How the pressure controls the density of Ba2ZrTiO6 (P4/mmm)

The task is to find the pressure that brings the density of Ba2ZrTiO6 (P4/mmm) to 6.29 g/cm³, within 0.02 g/cm³. Each run is a calculation with rigid-ion Morse in LAMMPS. Runs are possible at 0, 4, 8, 12 and 16 GPa, and at no other setting.

A first calculation at 0 GPa yields 6.11 g/cm³. The current value is too low. We recall that pressure raises the density. This points to 8 GPa as the next setting, and the calculation gives 6.37 g/cm³.

A linear estimate from the last two results points to about 5.5 GPa. We take the closest setting, 4 GPa, and obtain 6.25 g/cm³. No available setting meets the target. The results for 4 GPa and 8 GPa enclose 6.29 g/cm³, yet both fall outside the tolerance. Of these, 4 GPa comes nearest, with 6.25 g/cm³. Linear interpolation places the target at about 5.3 GPa.